The aim is to find the biaxial strain in the (0001) plane that brings the strain normal to the plane of ZnS (P3m1) to -1.3 % within 0.3 %, using Stillinger-Weber calculations performed in LAMMPS. The available runs are restricted to the settings -2.4, -1.2, +1.2 and +2.4 %.

At +2.4 %, the first run yields -2.6 %. It is known that a crystal that is stretched in a plane usually gets thinner across it. With the present value too low, the appropriate next setting is +1.2 %, and it gives -1.3 %. This lies within the tolerance, and the search is complete after two runs.